**Finding the pressure that gives Al4Cu11Ag (P-4m2) a target volume per atom**

This workflow looks for the pressure that brings the volume per atom of Al4Cu11Ag (P-4m2) to 12.2 Å³, with a tolerance of 0.1 Å³. The calculations use PBE in GPAW. Only the settings 0, 3, 6 and 9 GPa can be computed.

A first run is made at 0 GPa. It gives 13.0 Å³.

The current result is too high. Since pressure lowers the volume per atom, the next setting is chosen on the side that corrects this, which is 3 GPa. It gives 12.7 Å³.

A straight line through the last two runs reaches the target at about 8.0 GPa. The nearest available setting is 9 GPa, which gives 12.2 Å³.

That is close enough to the target of 12.2 Å³, and the search stops after three runs.